At which biaxial strain in the (0001) plane does SrCaO2 (R-3m) attain a density of 4.374 g/cm³, within 0.010 g/cm³? PBEsol calculations in SIESTA address this. Within this study, simulations are restricted to -2, -1, 0, +1 and +2 %.

Initially, at +1 %, the value is 4.314 g/cm³.

At this stage the result is too low. It is known that stretching a crystal usually lowers its density. The search therefore moves to 0 %, which yields 4.373 g/cm³.

Reaching 4.373 g/cm³ at 0 %, the calculation meets the target.